Finding the pressure that gives InSbAsP (R3m) a chosen lattice parameter c

The target is a lattice parameter c of 24.1046 Å for InSbAsP (R3m), within 0.0700 Å, and the variable to adjust is the pressure. Each run was a calculation with rev-vdW-DF2 in VASP. In practice, runs were possible at the following settings and no others: 0, 1, 2 and 4 GPa.

The first run, at 0 GPa, gives 24.9215 Å. It is known that pressure usually shortens the lattice parameters. As the result up to this point was too high, this pointed towards 2 GPa, which gave 24.2937 Å.

Since the last step did not go far enough, the next run was at 4 GPa, further on. The result is 23.9597 Å. No setting gave a result within the tolerance. The target of 24.1046 Å lies between the results for 2 GPa and 4 GPa, which are neighbouring settings, but neither is close enough. The nearer of the two is 4 GPa, with 23.9597 Å, and a straight line between the two results reaches the target at about 3.1 GPa.